The goal is a maximum zone-centre phonon frequency without LO shift of 399.57 cm⁻¹ for MoTeS (R3m), within 1.00 cm⁻¹. The setting varied is the biaxial strain in the (0001) plane. Calculations use PET-OMAD-S+D3(BJ) in UPET. Runs are possible only at the following settings: -3, -1.5, 0, +1.5 and +3 %.

A first calculation is made at 0 %. It returns 414.33 cm⁻¹. The result lies above the target. The direction of change is not yet known. The next run, at +3 %, gives 399.19 cm⁻¹. The target of 399.57 cm⁻¹ is reached within the tolerance. The search stops after two runs. Interpolation gives about +2.92 % as the setting for exactly 399.57 cm⁻¹.